To find which of 14 crystals that contain titanium reaches a formation energy of −1.79 eV/atom within 0.10 eV/atom, candidates are calculated in turn with PBEsol in the unnamed plane-wave code.

For each candidate, the mean nearest-neighbour distance has been computed before. The following table lists these values.

| candidate | structure | mean nearest-neighbour distance (Å) |
|---|---|---|
| TiSiO4 | P-3m1 | 1.69 |
| ZrTiV2O8 | Cm | 1.84 |
| TiW2CN2 | P-6m2 | 2.15 |
| Zr2HfTiO8 | Cmm2 | 2.02 |
| HfTi3Se5O3 | Pmm2 | 2.15 |
| Ti3CN2 | C2/m | 2.11 |
| Ti3Cu2W | P4/mmm | 2.65 |
| TiCu2Mo | Pmmm | 2.58 |
| LaTiAl2O6 | P4/nbm | 1.94 |
| Ti2Al5Cu2Rh5 | P4mm | 2.57 |
| TiAl3 | I4/mmm | 2.70 |
| MgTiGeO5 | Amm2 | 1.88 |
| Ti2Nb | Cmcm | 2.73 |
| HfTi2N2O | I4mm | 2.09 |

Among crystals that contain titanium, a larger mean nearest-neighbour distance has mostly gone together with a higher formation energy in earlier results, and the search uses this as a guide. Starting with Ti3Cu2W, we obtain −0.06 eV/atom. The result lies above the target, so the next choice is HfTi3Se5O3, with a smaller mean nearest-neighbour distance of 2.15 Å. This gives −1.72 eV/atom. This crystal is therefore the one that was looked for, and the search ends here.